The question here is which of 10 crystals that contain lanthanum reaches a band gap of 4.23 eV, within 0.10 eV. Candidates are calculated one after the other with HSE06@PBE, using GPAW 26.7.0. All crystal structures in this set come from an earlier relaxation with PBEsol. The search uses the mean atomic mass of each candidate, already known and given in this table.

| candidate | structure | mean atomic mass (u) |
|---|---|---|
| Ca2LaNbO6 | Fm-3m | 40.8 |
| La2YNbO7 | Ama2 | 52.0 |
| SrLaGaO4 | I4mm | 51.5 |
| La3Y3TaNbSe14 | P1 | 93.8 |
| LaYGa2O6 | I-42m | 46.3 |
| NaLaSe2 | R-3m | 80.0 |
| LaYTaNbO8 | C2 | 52.5 |
| LaTaO4 | I-4m2 | 64.0 |
| Ba2LaTaO6 | R-3 | 69.1 |
| K2LaYTe4 | C2/m | 102.1 |

Among crystals that contain lanthanum, earlier results suggest that the band gap mostly falls as the mean atomic mass rises. The search uses this to choose the next candidate.

1. The search begins with K2LaYTe4, which gives 2.05 eV.
2. That is below the target. The next candidate therefore has a lower mean atomic mass: LaTaO4, at 64.0 u, which gives 4.18 eV.

The search stops here, since this crystal is the one that was looked for.